## The defect formation energy of antimony vacancies and the search for a match

Among 9 antimony vacancies, we seek one whose defect formation energy is 1.95 eV, within 0.04 eV. Calculations with rev-vdW-DF2 in VASP check the candidates one at a time.

Earlier calculations give the maximum shift of a host atom of each candidate. The table lists them.

```json
[
  {"candidate": "SnBiSbTe4", "crystal structure": "R3m", "defect": "Sb vacancy, cell of 27 atoms", "max. shift of a host atom (Å)": 0.20},
  {"candidate": "GeBi2Sb2Te7", "crystal structure": "P3m1", "defect": "Sb vacancy (site 1 of 2), cell of 35 atoms", "max. shift of a host atom (Å)": 0.16},
  {"candidate": "GeBiSbSe4", "crystal structure": "R3m", "defect": "Sb vacancy, cell of 27 atoms", "max. shift of a host atom (Å)": 0.15},
  {"candidate": "GeSb2S4", "crystal structure": "R3m", "defect": "Sb vacancy (site 2 of 2), cell of 27 atoms", "max. shift of a host atom (Å)": 0.37},
  {"candidate": "Sb2TeSe2", "crystal structure": "R3m", "defect": "Sb vacancy (next to 3 Se and 3 Te), cell of 34 atoms", "max. shift of a host atom (Å)": 0.12},
  {"candidate": "SnBiSbSe4", "crystal structure": "R3m", "defect": "Sb vacancy, cell of 27 atoms", "max. shift of a host atom (Å)": 0.16},
  {"candidate": "GeSb2Te4", "crystal structure": "R3m", "defect": "Sb vacancy (site 2 of 2), cell of 27 atoms", "max. shift of a host atom (Å)": 0.40},
  {"candidate": "Bi3Sb3Se4S2", "crystal structure": "P3m1", "defect": "Sb vacancy (site 3 of 3), cell of 35 atoms", "max. shift of a host atom (Å)": 0.38},
  {"candidate": "GeSb2Te2Se2", "crystal structure": "R3m", "defect": "Sb vacancy (site 2 of 2), cell of 27 atoms", "max. shift of a host atom (Å)": 0.50}
]
```

Earlier results give a useful hint, at least for antimony vacancies. The maximum shifts of a host atom and defect formation energies mostly move in opposite directions. So a candidate with a larger maximum shift of a host atom likely has a lower defect formation energy.

The search begins with the Sb vacancy in GeSb2Te4. The calculation gives 0.95 eV.

That falls short. Next is the Sb vacancy in Sb2TeSe2, whose maximum shift of a host atom is smaller at 0.12 Å. The calculation yields 1.92 eV.

That matches the target of 1.95 eV. The search ends here, after two runs.